Which of 11 crystals of space group P3m1 has a band gap of 2.108 eV, within 0.050 eV? The band gap is calculated with HSE06 in PySCF, one candidate at a time. All crystal structures had first been relaxed with PBE.

The table gives the mean atomic mass of every candidate, already known before the search.

```
candidate,mean atomic mass (u)
Cd2AsCl,83.80
Si2Sn,58.29
ZnCdHgS3,79.09
CdHgS2,94.28
GaIn2Sb3,110.77
Al3SbAs2,58.76
Al3AsP2,36.30
Al2SbAs,62.66
In3As2P,87.55
In2SbAs,106.58
ZnCdHgTe3,126.86
```

Earlier results for crystals of space group P3m1 show that those with a higher mean atomic mass mostly have a smaller band gap. Used this to choose the next candidate.

For ZnCdHgS3, taken first, the calculated band gap is 1.155 eV. Too low, so next a crystal with a lower mean atomic mass: Al3AsP2 (mean atomic mass 36.30 u), which gives 2.103 eV. This crystal meets the target of 2.108 eV. Search ended after two runs.